Question: at which biaxial strain in the (001) plane does the maximum zone-centre phonon frequency without LO shift of Cu2SiS3 (Cmc2_1) come to 588.59 cm⁻¹, within 1.00 cm⁻¹? I answer it with HSE06 calculations in the unnamed plane-wave code. I can only run the calculation at -3, -2, -1 and 0 %.

I begin with 0 % and get 572.78 cm⁻¹. Since the first run sat at an extreme setting and gave too low a value, only one direction is left to search. The next run used -2 %. It gave 588.39 cm⁻¹. That meets the target of 588.59 cm⁻¹, and I end the search.